This search targets a mean nearest-neighbour distance of 2.2121 Å (within 0.0020 Å) for ZrTiN2 (P-6m2), varying the biaxial strain in the (0001) plane. All runs use r2SCAN in VASP 6.6.1. Runs can be performed at -1.5, -0.75, 0, +0.75 and +1.5 %, but not at any intermediate setting.

At -1.5 %, the first result is 2.1765 Å.

The value we have is too low, and stretching a crystal usually moves its atoms apart. This places the next run at -0.75 %, which returns 2.1852 Å.

By a linear estimate the target lies near +1.57 %. The nearest setting we can use is +1.5 %, which gives 2.2134 Å.

This is within the tolerance, so the search ends here after three runs.

For reference, all of these runs are collected below in the order they were carried out.

```
strain (%)  mean nearest-neighbour distance (Å)
-1.5                                     2.1765
-0.75                                    2.1852
1.5                                      2.2134
```